PBE calculations in CP2K locate the pressure that gives TaSiSnC (Pmm2) a lattice parameter a of 2.952 Å, within 0.003 Å. We can run calculations only at 0, 2.5, 5, 7.5 and 10 GPa.

Starting at 0 GPa, the result is 2.992 Å. The current result is too high, and pressure usually shortens the lattice parameters. The search therefore tries 2.5 GPa next and obtains 2.975 Å.

A linear estimate from the last two results points to roughly 5.9 GPa, so the next run goes to 5 GPa, the closest available setting, and returns 2.958 Å. The direction is right and the step too small. A run further on, at 7.5 GPa, yields 2.942 Å. The available settings do not include one that hits the target. Settings 5 GPa and 7.5 GPa are adjacent and their results enclose 2.952 Å, but both miss the tolerance. Setting 5 GPa gives the closer value, 2.958 Å. A straight line through the two results crosses the target at about 5.9 GPa.